# Biaxial strain in the (001) plane needed to reach a target density in SnPbTeS (Pmm2)

We look for the biaxial strain in the (001) plane at which the density of SnPbTeS (Pmm2) equals 6.918 g/cm³, allowing a tolerance of 0.008 g/cm³. The answer comes from calculations with LDA in GPAW. The data set covers the settings -1, -0.5, 0, +0.5 and +1 % and no others.

At 0 %, the starting point, the result is 6.994 g/cm³.
Because stretching a crystal usually lowers its density, a result that is too high tells us which side to search on. The next run uses +1 % and gives 6.914 g/cm³.
This is close enough to 6.918 g/cm³ to stop, after two runs in total.